To find which of 12 films that contain nickel has a maximum atomic spin moment of 0.874 μB within 0.090 μB, I calculated the maximum atomic spin moment for one candidate at a time with PBEsol in FLEUR.

From earlier calculations we already know the density of states near the Fermi level of each candidate:

```
candidate        crystal structure                     film  DOS within 0.2 eV of the Fermi level (states/eV per atom)
CoNiRu2(110)                  Pmmm                    8.4 Å                                                       1.38
Fe2NiPt(110)                  Pmmm                    6.3 Å                                                       0.85
MnFeNi2(001)                     –   9 Å, Mn at the surface                                                       1.07
Ni2Pd3(111)                      –  11 Å, Ni at the surface                                                       1.92
CoNi2Cu2Rh(100)                  –  12 Å, Rh at the surface                                                       1.11
ZnFeNi2(110)                  Pmmm                    8.1 Å                                                       0.72
FeNi2Ru(001)                     –   9 Å, Ru at the surface                                                       1.30
Fe3Ni5Ru2(110)                   –   9 Å, Ru at the surface                                                       1.40
FeNi2Cu(001)                     –   9 Å, Cu at the surface                                                       0.89
FeNi2(001)                    P2/m                   18.1 Å                                                       0.98
MnNi3(111)              Cu3Au type                    8.1 Å                                                       1.23
Ni3Cu2Ru(11-20)                  –   7 Å, Ru at the surface                                                       1.27
```

Among films that contain nickel, a higher density of states near the Fermi level has mostly gone together with a smaller maximum atomic spin moment in earlier results, and we can use that to pick candidates. The first candidate is CoNi2Cu2Rh(100), and its maximum atomic spin moment comes out at 1.710 μB. That is too high, so the next candidate should have a higher density of states near the Fermi level: Fe3Ni5Ru2(110), with 1.40 states/eV per atom. It gives 2.622 μB. That goes against the rule of thumb: Fe3Ni5Ru2(110) is further from the target, so the density of states near the Fermi level alone doesn't decide it. To bring the value down, the next candidate needs a higher density of states near the Fermi level. That is Ni2Pd3(111), with 1.92 states/eV per atom, which gives 0.921 μB. So this crystal is the one, found after three runs.